For Si2N2O (Cmc2_1), we look for the biaxial strain in the (001) plane that brings the volume per atom to 11.63 Å³, allowing a tolerance of 0.02 Å³. Each run is a revPBE+D3(BJ) calculation in CP2K. For this question, results are available only for -0.5, 0, +0.5 and +1 %.

We begin at +1 %, which gives 11.77 Å³. The result is too high. Physics helps with the next choice here: stretching a crystal usually gives it more volume. Following this, we move to 0 %, which gives 11.55 Å³. Fitting a straight line to the last two points, we expect the target at roughly +0.36 %. The closest available choice, +0.5 %, yields 11.67 Å³. The search ends without a matching setting. The settings 0 % and +0.5 % are neighbours, and the target of 11.63 Å³ lies between their results, but neither result falls within the tolerance. The closer of the two is +0.5 %, with 11.67 Å³. A straight line between the two results would reach the target at about +0.33 %.

For reference, here are all of these runs again, in the order in which they were made.

| strain (%) | volume per atom (Å³) |
|---|---|
| 1 | 11.77 |
| 0 | 11.55 |
| 0.5 | 11.67 |